Among 16 crystals that contain aluminium, I look for one with a formation energy of -0.259 eV/atom, allowing 0.050 eV/atom either way. Each candidate is calculated separately with PET-OMat-S in UPET 0.3.1.

From earlier calculations I already know the mean nearest-neighbour distance of each candidate:

```
candidate,mean nearest-neighbour distance (Å)
AlCuRh (P3m1),2.5345
AlCuAg2 (P3m1),2.6389
AlCu (R-3m),2.6021
GaAlAs2 (F-43m),2.4847
HfAl3Co4 (Im-3m),2.5459
AlPtW6 (Pm-3),2.5620
AlInCo4B4 (Cmmm),2.0265
AlCuRh (Pmmm),2.4956
LaAl7N8 (P4/mmm),1.9619
AlGa2In3Te4S4 (Pm),2.5898
Al5AsP4 (R3m),2.3916
Y2Sc3Al3N8 (Pmm2),2.1608
ScAl4BN6 (P3m1),1.8356
YScAl2N4 (Pmm2),2.1102
Al5Ag (P2/m),2.8416
Y2AlN3 (I4/mmm),2.1267
```

Among crystals that contain aluminium, a larger mean nearest-neighbour distance mostly goes with a higher formation energy, as earlier results show. This tells me which candidate to try.

The first candidate is GaAlAs2. Its formation energy comes out as -0.406 eV/atom.

The value falls short of the target, so I move to AlPtW6, whose mean nearest-neighbour distance of 2.5620 Å is larger. The calculation gives -0.037 eV/atom.

The linear estimate from the last two results is a mean nearest-neighbour distance of about 2.5155 Å. Among the remaining crystals, AlCuRh (P3m1) with 2.5345 Å is nearest, and its result is -0.290 eV/atom.

With this crystal I have found the one with -0.259 eV/atom, after three runs in all.